**The electron affinity of films that contain bromine: a search for a target value**

Among 12 films that contain bromine, which one has an electron affinity of 1.11 eV, within 0.10 eV? To answer this, we calculate the electron affinity with PBEsol in SIESTA, one candidate after another.

We begin with known results. Earlier calculations provide the mean nearest-neighbour distance of each candidate, as listed below.

```
candidate        crystal structure                               film  mean nearest-neighbour distance (Å)
RbBrO3(11-20)                  R3m                              9.2 Å                               1.9549
RbBr(110)                rock salt                             19.4 Å                               3.3679
TlBr(110)                rock salt                             13.9 Å                               3.1549
CaBr2(001)                  rutile                              4.4 Å                               2.7715
Cs3BrCl2(11-20)              P-3m1                              9.9 Å                               3.3496
NaBr(001)                rock salt                             14.8 Å                               2.9416
Cs2PtI2Br4(110)                  –              8 Å, I at the surface                               2.7778
Si4Br(111)                       –  13 Å, H-capped, Br at the surface                               2.3168
TlSbPBr(11-20)                 R3m                              6.0 Å                               2.7443
Cs2PtBr6(110)                    –             8 Å, Br at the surface                               2.7267
Li4BrCl3(11-20)               R-3m                              9.3 Å                               2.4785
Cs2PtBr4F2(110)                  –              8 Å, F at the surface                               2.4685
```

Among films that contain bromine, a larger mean nearest-neighbour distance mostly goes with a smaller electron affinity. We use this to guide the search.

1. First, Si4Br(111) is calculated. Its electron affinity is 4.32 eV.
2. The result lies above the target. We therefore turn to a crystal with a larger mean nearest-neighbour distance: TlBr(110), at 3.1549 Å. Its value is 2.74 eV.
3. The value is too high. A larger mean nearest-neighbour distance is called for, so RbBr(110) comes next (3.3679 Å). The result is 1.18 eV.

With this result the target is met. The search ends here.